Finding the biaxial strain in the (0001) plane at which GeSn (R-3m) reaches a set volume per atom

Sought is the biaxial strain in the (0001) plane that brings the volume per atom of GeSn (R-3m) to 29.007 Å³, to within 0.080 Å³, as calculated with PBEsol in VASP 6.6.1. Results can be obtained for 0, +1, +2 and +3 %, and for no other settings.

A first calculation at 0 % yields 28.819 Å³.

Known from physics: stretching a crystal usually gives it more volume. With the current value too low, the search moves to +1 % and obtains 29.220 Å³.

As the target of 29.007 Å³ sits between the results of the neighbouring settings 0 % and +1 % and neither is within the tolerance, no setting fits. 0 % is the closer of the two, at 28.819 Å³. Drawing a straight line between the two results, the target would be met at about +0.5 %.